For Nb4N5 (I4/m), we look for the share of Nb replaced by V that brings the density to 6.15 g/cm³, allowing a tolerance of 0.08 g/cm³. Each run is a calculation with PBEsol in VASP 6.6.1. The calculations are limited to a fixed set of settings, namely 0, 25, 50, 75 and 100 %, and no values in between are available.

Starting at 25 %, we find 6.98 g/cm³. The result lies above the target, and one run alone does not tell us the direction. At 0 % we get 7.39 g/cm³. A linear estimate from the last two runs puts the target at roughly 76 %. The nearest setting is 75 %, which gives 6.15 g/cm³. This result is within the tolerance, so the search is finished.